The task is to find, among 12 crystals of space group Cmm2 that contain sulfur, one with a lattice parameter c of 5.8900 Å ± 0.0800 Å. The candidates are calculated one after another with r2SCAN in the unnamed plane-wave code. Known mean atomic masses of the candidates:

```
candidate   mean atomic mass (u)
YScAg2S4                    59.7
SrZrAg2S4                   65.4
Cu3AsSe2S2                  61.0
BeCd3Se2S2                  71.0
ZnCd3Te2S2                  90.2
TaCu3Se2S2                  74.2
NbAu3Se2S2                 113.2
FeCu3Se2S2                  58.6
ZnCd3Se2S2                  78.1
NiCu3Se2S2                  58.9
MnCu3Se2S2                  58.5
TaAu3Te2S2                 136.4
```

Among crystals of space group Cmm2 that contain sulfur, earlier results show a common trend: the higher the mean atomic mass, the larger the lattice parameter c, in most cases. This trend directs the search.

First, SrZrAg2S4 is calculated, with a lattice parameter c of 4.0664 Å. The last value is too low. Choosing a higher mean atomic mass leads to TaAu3Te2S2, with a mean atomic mass of 136.4 u, which gives 6.0729 Å. This is too high, so a crystal with a lower mean atomic mass is taken next: ZnCd3Te2S2, with 90.2 u. It gives 6.0602 Å. A candidate with a lower mean atomic mass should bring the value down. The next one is TaCu3Se2S2, whose mean atomic mass is 74.2 u, and it gives 5.5743 Å. A linear estimate places the target near a mean atomic mass of 84.6 u. The next candidate is ZnCd3Se2S2 (78.1 u), the closest of those remaining, with a result of 5.8802 Å. The search ends here after five runs: this crystal meets the target.